This memo records a search for the share of S replaced by Se at which ZnS (zinc blende) has a lattice parameter a of 5.485 Å, within 0.010 Å, using PBE in GPAW. Runs are available only at the following settings: 0, 25, 50, 75 and 100 %.

The search starts at 25 %, which gives 5.512 Å. Too high. To establish the direction, the next run is at 75 %, which gives 5.655 Å. The step increased the deviation. Going the other way, to 0 %, gives 5.440 Å. The results for the adjacent settings 0 % and 25 % enclose 5.485 Å, yet each lies outside the tolerance. The closest result belongs to 25 % and amounts to 5.512 Å. Joining the two results by a straight line gives an estimate of about 16 % for the target.